Here we search for the strain along [1-100] under uniaxial stress that gives MoP (P6_3/mmc) a mean nearest-neighbour distance of 2.4242 Å, within 0.0020 Å, using PBEsol in the unnamed plane-wave code. Keep in mind that runs can be done at -3, -1.5, 0, +1.5 and +3 % and nowhere in between.

The first run, at 0 %, gives 2.4356 Å. The current value is too high. Since stretching a crystal usually moves its atoms apart, we choose -3 %, and the result is 2.4192 Å. From the last two runs, a linear estimate puts the target at about -2.1 %. At -1.5 %, the nearest available setting, the result is 2.4271 Å. The target 2.4242 Å falls between the results of the neighbouring settings -3 % and -1.5 %. Both are outside the tolerance, so no setting succeeds. The nearest is -1.5 % with 2.4271 Å, and a line through both results crosses the target at roughly -2.1 %.